The question is at which biaxial strain in the (0001) plane the volume per atom of Al2AsP (R3m) comes to 21.315 Å³, within 0.030 Å³. It was answered by calculations with GFN1-xTB using tblite. Only the values -1, -0.5, 0, +0.5 and +1 % can be sampled in the calculations.

Initially, a value of 21.446 Å³ was obtained at 0 %.

Because stretching a crystal usually gives it more volume, a value that is too high indicates on which side the next setting should lie. Accordingly, −0.5 % was tried, with a result of 21.295 Å³.

As this falls within the tolerance, no further settings were examined.

Between the runs, exactly 21.315 Å³ is reached by interpolation at about −0.434 %.